For HfTe5 (Cmcm), the biaxial strain in the (010) plane is sought at which the in-plane stress equals -0.708 GPa to within 0.100 GPa. The runs use SevenNet-0+D3(BJ) in SevenNet. Calculations can be done at -2, -1, +1 and +2 % and at no other setting.

At +2 %, the first run gives 1.229 GPa. It is known that more stretching needs more tensile stress. With the current value too high, the search continues at +1 %, which yields 0.661 GPa. A straight line through the last two runs reaches the target at about -1.4 %. The nearest setting available is -1 %, which gives -0.754 GPa. The result lies close enough to -0.708 GPa, so the search stops after three runs.